On the share of Sb replaced by As required for a given density in YSb (rock salt)

This page records a search for the share of Sb replaced by As that brings the density of YSb (rock salt) to 5.629 g/cm³ (tolerance 0.020 g/cm³), using PBE as implemented in Quantum ESPRESSO. Calculations are available only at 0, 33.3, 66.7 and 100 %.

Starting at 0 %, the calculation returns 5.855 g/cm³. With the first run at the outermost setting and its value too high, only settings on the opposite side are left to consider. The next run, at 33.3 %, gives 5.758 g/cm³.

A straight line through the last two runs reaches the target at about 78 %. The nearest available setting, 66.7 %, gives 5.640 g/cm³. As this lies within the tolerance around the target value, 5.629 g/cm³, the search stops here after three runs.